The task is to find the pressure at which the mean nearest-neighbour distance of GaCuO2 (P3m1) reaches 1.904 Å, within 0.002 Å. Calculations with PBE in Quantum ESPRESSO 7.5 answer it. Only 0, 2, 4 and 6 GPa can be used. Other settings are not available for runs.

At 0 GPa, the first calculation gives 1.922 Å. So far the result is too high. Since pressure usually brings the atoms closer together, the search moves to 4 GPa. That run gives 1.907 Å. The last step closed part of the gap. Going further, to 6 GPa, gives 1.899 Å. 4 GPa and 6 GPa are neighbouring settings. The target of 1.904 Å lies between their results. Neither result is within the tolerance. The closest is 4 GPa, at 1.907 Å. A straight line between the two results reaches the target at about 4.8 GPa.